**Screening crystals that contain silicon for a wanted value of minimum direct gap**

Here I look among 9 crystals that contain silicon for one with a minimum direct gap of 3.059 eV within 0.200 eV, calculating each candidate in turn with revTPSS in VASP. Before these calculations, I relaxed the crystal structures with r2SCAN.

The table lists the mean atomic mass, which I already have for all candidates.

```
candidate   structure  mean atomic mass (u)
Si3Ge2Sn         P3m1                    58
Si2GePbO8        P3m1                    39
Si3GeSeN4O         P1                    31
NaLaSi2O6      P4/mmm                    31
TiSi2GeO8        P3m1                    25
Si3SnO8          Immm                    28
ScNbSiGeO8      I-4m2                    31
SiGe11             Cm                    69
HfSiO4             P2                    45
```

I choose using a trend from earlier results for crystals that contain silicon: where the mean atomic mass is higher, the minimum direct gap is mostly smaller.

1. The first candidate is SiGe11. Its minimum direct gap is 0.265 eV.
2. To bring the value up I need a lower mean atomic mass, so I calculate HfSiO4 (45 u) and find 5.126 eV.
3. I draw a straight line through the last two results. It meets the target at a mean atomic mass near 55 u, so I take Si3Ge2Sn, with 58 u, and get 0.275 eV.

I made three runs in total. Taken together with the guiding rule, they narrow the mean atomic mass of the wanted crystal to the range between 45 u and 58 u. Among the candidates still untried, none has a mean atomic mass there, so I end the search without a result. The closest value was 5.126 eV, for HfSiO4.